The mean nearest-neighbour distance of Si4GeSn2C (Cm) as a function of biaxial strain in the (001) plane: locating a target value

Using r2SCAN in VASP, we search for the biaxial strain in the (001) plane at which the mean nearest-neighbour distance of Si4GeSn2C (Cm) equals 2.1995 Å, give or take 0.0010 Å. Since calculations could be done at -0.75, 0, +0.75 and +1.5 % only, the question must be answered among these values.

A first calculation at 0 % yields 2.2064 Å.

-0.75 % is the next choice: the value is too high, and stretching a crystal usually moves its atoms apart. It yields 2.2001 Å. We have thus reached 2.1995 Å within the tolerance, and the search finishes here.